Volume per atom of NbWSe4 (P-6m2) as a function of biaxial strain in the (0001) plane

At which biaxial strain in the (0001) plane does the volume per atom of NbWSe4 (P-6m2) come to 20.084 Å³, within 0.060 Å³? I used PBE+D3(BJ) calculations in the unnamed code to find out. I can only run the calculation at the following settings: -3.6, -2.4, -1.2 and 0 %.

I started at 0 %, which gives 20.477 Å³. So far the value is too high. Since stretching a crystal usually gives it more volume, I moved to -2.4 %, which gives 19.677 Å³.

A straight line through the last two runs reaches the target at about -1.2 %. The nearest setting available is -1.2 %, which gives 20.067 Å³. With this result the search is finished, after three runs in total.